Goal: find the biaxial strain in the (001) plane at which the in-plane stress of InCuAgAu (Pmm2) is 0.876 GPa, give or take 0.100 GPa. The calculations are done with PBE in VASP 6.6.1. The available settings are -1.6, -0.8, +0.8 and +1.6 %, and no others can be run.

At +1.6 %, the first calculation gives 1.675 GPa.

So far the result is too high. The physics helps here: more stretching needs more tensile stress. Following that, we go to +0.8 %, which gives 0.819 GPa.

This falls inside the tolerance, so the search is finished.